The question addressed here is which of 11 crystals that contain tin has a minimum direct gap of 1.753 eV, within 0.040 eV. The minimum direct gap is calculated for one candidate at a time with rVV10 in the unnamed code. The formation energies of the candidates are known from previous calculations and are given below.

```
candidate	structure	formation energy (eV/atom)
Sc2SnTe4	R-3m	-0.8790
SnO	wurtzite	-1.0578
ZnSnO2	P4/nmm	-1.3063
ZrSn3S8	P-3m1	-0.7985
GeSnO2	Cm	-1.2378
Sn3Se2S4	P-3m1	-0.4201
SnPbBr4	P4/nmm	-0.9868
Nb2Sn3S10	C2/m	-0.7343
GeSnBi4Se8	C2/m	-0.3765
Ge4Sn4TeSe7	Pm	-0.3309
Si4Sn4Te9S3	P1	-0.2329
```

In crystals that contain tin, a higher formation energy has usually been associated with a smaller minimum direct gap. This observation, limited to crystals that contain tin, guides the order in which candidates are examined.

The first candidate is Ge4Sn4TeSe7, and its minimum direct gap comes out at 0.707 eV. As the result is too low, SnO is chosen next, its formation energy of -1.0578 eV/atom being lower. It produces 1.475 eV. The value lies below the target. The next candidate is therefore GeSnO2, with a lower formation energy of -1.2378 eV/atom, and its calculation yields 1.778 eV. The target is reached with GeSnO2, at 1.778 eV, after three runs in total.